### Screening crystals that contain sulfur by formation energy

I searched 9 crystals that contain sulfur for a formation energy of -0.15 eV/atom, with a tolerance of 0.03 eV/atom, calculating one candidate at a time with PET-OMAD-S in UPET 0.3.1.

These are the candidates and their mean atomic mass, which I already had.

```
candidate,structure,mean atomic mass (u)
ZnHgS2,P6_3mc,82.5
Ca5Se4S,Immm,54.8
ScCdPS,R3m,55.1
MgZn3Se2S2,C2,55.3
GaCd2AgS4,Pmn2_1,66.3
Pb3SeS2,Cmcm,127.4
Zn8Hg2Te4SeS5,R3m,83.7
Ge3Te2S,P-3m1,84.2
InCu6AuS4,R-3,68.4
```

For crystals that contain sulfur, earlier results show that those with a higher mean atomic mass mostly have a higher formation energy, so I used that to guide the choice.

I began with ScCdPS. Its formation energy comes out at -0.83 eV/atom.

The value is too low, so ZnHgS2 is tried next for its higher mean atomic mass of 82.5 u. It gives -0.47 eV/atom.

To bring the value up, Ge3Te2S is chosen for its higher mean atomic mass (84.2 u). Result: -0.13 eV/atom.

This crystal is the one I was searching for.